The aim is to find the biaxial strain in the (10-10) plane at which YZnGaO4 (R3m) has a density of 5.63 g/cm³, to within 0.01 g/cm³. Runs are made with PBEsol in Quantum ESPRESSO. The calculations are limited to -1.6, -0.8, 0, +0.8 and +1.6 %, and no other settings are possible.

Run 1 is at 0 %. It gives 5.58 g/cm³. Current value: too low. Because stretching a crystal usually lowers its density, the search moves toward -0.8 %. Result: 5.63 g/cm³. Since this lies within the tolerance, the setting is accepted and the search ends.